Screening crystals of space group C2 for a target band gap

This search covers 15 crystals of space group C2. It seeks a band gap of 1.8 eV (tolerance 0.2 eV) and calculates it with r2SCAN in VASP for one candidate at a time.

Earlier calculations give the following mean nearest-neighbour distance for the candidates.

| candidate | mean nearest-neighbour distance (Å) |
|---|---|
| Mg10GaTl | 3.0643 |
| Ti2TaAl2W3 | 2.5690 |
| Cd2TeSe | 2.7111 |
| MgZn5Al4N8 | 1.9144 |
| ZnSiSbAs | 2.4602 |
| YInSi2O7 | 1.7304 |
| Ga2Cu2Te3S | 2.4137 |
| Zr6TiGeO16 | 1.9619 |
| NaIn2CuTe2Se2 | 2.5827 |
| LaLuSi2O7 | 1.7472 |
| AuPd5C2 | 2.0702 |
| AlGaIn2BSb5 | 2.5362 |
| Y2ScIn3N6 | 2.3158 |
| Zn2Cu4GeSnSe8 | 2.4219 |
| La3YTe4O4 | 2.5136 |

The choice is guided by earlier results for crystals of space group C2: where the mean nearest-neighbour distance is larger, the band gap is mostly smaller.

First: Ga2Cu2Te3S, with a band gap of 0.8 eV. The result falls short, so the search moves to a smaller mean nearest-neighbour distance: Y2ScIn3N6 (2.3158 Å) yields 1.8 eV. This is the crystal the search was for, and no further candidate is checked.